Using VASP 6.6.1 and r2SCAN+D3(BJ), the density of 11 crystals of space group P-3m1 is calculated candidate by candidate until one reaches 5.383 g/cm³ within 0.100 g/cm³.

The table gives the known mean atomic mass of the candidates.

| candidate | mean atomic mass (u) |
|---|---|
| Bi4TeSe | 174 |
| TaSnSe4 | 103 |
| In2TeSe | 109 |
| MoSeS | 69 |
| HfSnS4 | 71 |
| Zr3SiS8 | 47 |
| BaMg2As2 | 67 |
| V3SnSe8 | 75 |
| ReMoS4 | 68 |
| Al2TeSe | 65 |
| Ga2TeSe | 87 |

Among crystals of space group P-3m1, earlier results show that the density is mostly higher where the mean atomic mass is higher. This rule guides the search. To start, we take V3SnSe8, which gives 5.716 g/cm³. To bring the result down, the search picks a crystal with a lower mean atomic mass: BaMg2As2 (67 u). It gives 4.214 g/cm³. By a straight line through the two latest results, the target lies near a mean atomic mass of 73 u. Trying HfSnS4 (71 u) gives 5.218 g/cm³. In this exercise the search finds no crystal. The results so far, read with the guiding rule, narrow the mean atomic mass of the wanted crystal to the range from 71 u to 75 u. No untried candidate has a value in that range. The best result, 5.218 g/cm³, belongs to HfSnS4.